**SiC (P6_3mc): locating the biaxial strain in the (0001) plane that yields a chosen volume per atom**

Using revPBE in GPAW 26.7.0, runs on SiC (P6_3mc) are made at several values of biaxial strain in the (0001) plane until the volume per atom comes to 10.661 Å³, within 0.040 Å³. It should be recorded that runs were possible at 0, +1.5, +3 and +4.5 % and at no other settings.

The initial run at +4.5 % returned 11.557 Å³.

Since the value so far is too high and stretching a crystal usually gives it more volume, the search continued with +1.5 %. This run gave 10.958 Å³.

According to a linear estimate based on the last two runs, the target lies at about 0.0 %. The nearest possible setting is 0 %, and it gave 10.666 Å³.

This result falls within the accepted tolerance around the target of 10.661 Å³. No further setting was tested.